Selecting a crystal by density of states near the Fermi level among crystals that contain zirconium

Of 11 crystals that contain zirconium, one with a density of states near the Fermi level of 0.316 states/eV per atom, within 0.030 states/eV per atom, is sought. Each candidate is calculated in turn with LDA in GPAW. For each candidate, the mean nearest-neighbour distance is already available from earlier calculations:

```
candidate          mean nearest-neighbour distance (Å)
ZrPt2Si2 (I4/mmm)                                2.457
Zr3Au (Pm-3n)                                    2.778
ScZr2C3 (I4/mmm)                                 2.299
Zr2TaC3 (I4/mmm)                                 2.234
ZrPd2Si2 (I4/mmm)                                2.453
ZrHfAl (Ima2)                                    2.771
ZrPtSe4 (P-3m1)                                  2.572
ZrNi2Si2 (I4/mmm)                                2.354
Zr3Co3Si2Ge (P-6)                                2.490
ZrCu (Cmcm)                                      2.587
ZrHfN2 (P4/mmm)                                  2.243
```

The choice is guided by earlier results for crystals that contain zirconium, in which those with a larger mean nearest-neighbour distance mostly also have a higher density of states near the Fermi level.

Starting with ZrPd2Si2, the density of states near the Fermi level comes out as 0.540 states/eV per atom. Too high, so a crystal with a smaller mean nearest-neighbour distance is next: ZrNi2Si2, with mean nearest-neighbour distance 2.354 Å. It gives 0.566 states/eV per atom. The result for ZrNi2Si2 moved away from the target, against the rule of thumb. So mean nearest-neighbour distance is not all that counts. The search continues. Since the last result is too high, the next candidate has a smaller mean nearest-neighbour distance: Zr2TaC3, at 2.234 Å, giving 0.238 states/eV per atom. A straight line through the last two results puts the target at a mean nearest-neighbour distance of about 2.263 Å. Nearest among those left: ZrHfN2 (2.243 Å), which gives 0.299 states/eV per atom. This meets the target of 0.316 states/eV per atom, so the search ends with this crystal.